Here the search runs over crystals, not settings: 11 zinc-doped crystals, each calculated in turn with PBE in VASP, until one has a substitution energy of 2.66 eV within 0.10 eV.

The table below lists the distance to the site's neighbours of every candidate, taken from earlier calculations.

| candidate | crystal structure | defect | mean distance to neighbours (Å) |
|---|---|---|---|
| Cu2AuAsS4 | P-42m | Zn-doped, cell of 32 atoms | 2.342 |
| AlAuO2 | P6_3/mmc | Zn-doped, cell of 32 atoms | 2.070 |
| GaInO3 | P6_3/mmc | Zn-doped, cell of 30 atoms | 2.031 |
| GaIn2Sb2As | P3m1 | Zn-doped, cell of 24 atoms | 2.592 |
| Al6Re | Cmcm | Zn-doped, cell of 28 atoms | 2.811 |
| Al2PN | P3m1 | Zn-doped, cell of 36 atoms | 2.271 |
| Sb2Te2S | – | Zn-doped, sheet, cell of 30 atoms | 3.182 |
| Ga2BP3 | Pm | Zn-doped, cell of 24 atoms | 2.305 |
| InAs | zinc blende | Zn-doped, cell of 32 atoms | 2.510 |
| Ga2O3 | R-3c | Zn-doped, cell of 40 atoms | 2.101 |
| InSb | wurtzite | Zn-doped, cell of 36 atoms | 2.699 |

Earlier results for zinc-doped crystals show that those with a larger distance to the site's neighbours mostly have a lower substitution energy. We use this to guide the choice.

The first candidate is Zn-doped Cu2AuAsS4, with a substitution energy of −1.83 eV. This lies below the target. A crystal with a smaller distance to the site's neighbours comes next, namely Zn-doped GaInO3 (2.031 Å), and the result is 2.71 eV. The answer is Zn-doped GaInO3, with 2.71 eV.